# Comparing sheets that contain selenium against a target electron affinity

Calculations with PBE+D3(BJ), run in GPAW, are made one candidate at a time to find which of 11 sheets that contain selenium reaches an electron affinity of 5.6 eV, within 0.1 eV.

The table lists the band gap of each candidate, taken from earlier calculations.

```
candidate                        form  band gap (eV)
GeSnSe2S2                    2 layers            0.2
GeAsSe                   single layer            1.9
ZrSeS                        5 layers            0.4
Bi2TeSe2      turned 180°, Se over Se            0.9
Zr2Se3S                      2 layers            0.3
WSe2             parallel, Se over Se            1.4
P2Se3                        3 layers            1.5
BiSb3Te5Se                   2 layers            0.4
Bi2Sb4Te6Se3             single layer            0.8
ZrSn2Se6                 single layer            0.3
SnSe2                        4 layers            0.6
```

Earlier results for sheets that contain selenium show that those with a larger band gap mostly have a smaller electron affinity. This guides the choice of candidates.

1. First in line is GeAsSe, with a calculated value of 3.7 eV.
2. The value falls short of the target, so the next choice is ZrSeS, whose band gap is smaller at 0.4 eV. Its result is 5.3 eV.
3. This is too low, so a crystal with a smaller band gap is tried next: GeSnSe2S2, whose band gap is 0.2 eV. It gives 5.6 eV.

This crystal is the one that was looked for, and the search ends here.